The aim of this search is to identify, among 10 crystals of space group P-4m2, one whose longitudinal speed of sound equals 3.380 km/s to within 0.060 km/s. Each candidate was calculated individually with UPET 0.3.1 at the PET-OMat-S level. The mean atomic mass of each candidate is already known and is listed below.

| candidate | mean atomic mass (u) |
|---|---|
| GaAlN2 | 31.2 |
| Mg2Cu2SnSb | 69.4 |
| ZnHgSe2 | 106.0 |
| In6Sb5N | 109.3 |
| Ge3Pb | 106.3 |
| GaAgSe2 | 83.9 |
| Li2VS2 | 25.8 |
| Li2VTe2 | 64.0 |
| CaCdO2 | 46.1 |
| Li2VSe2 | 44.6 |

Earlier results for crystals of space group P-4m2 show that those with a higher mean atomic mass mostly have a lower longitudinal speed of sound, and this trend was used to guide the choice of candidates. We began with GaAgSe2, obtaining a longitudinal speed of sound of 3.695 km/s. This is too high, so a crystal with a higher mean atomic mass was chosen next: ZnHgSe2, with a mean atomic mass of 106.0 u. It gives 3.360 km/s. This is the crystal sought, identified after two runs.